This run series determines the isotropic strain at which the minimum direct gap of HfS2 (CdI2 type) reaches 1.57 eV, within 0.02 eV. Each run is a PBEsol calculation in the unnamed code. The available settings are limited to -2, -1.5, -1, -0.5, 0, +0.5, +1, +1.5, +2 and +2.5 %.

The search starts at +1 %. The result is 1.63 eV. This value is too high. A single run does not show which direction lowers it. A second run is therefore made at -1 %. It gives 1.36 eV. A straight line through the last two runs reaches the target at about +0.56 %. The nearest available setting is +0.5 %. The run at +0.5 % gives 1.57 eV. This meets the tolerance. The workflow ends the search.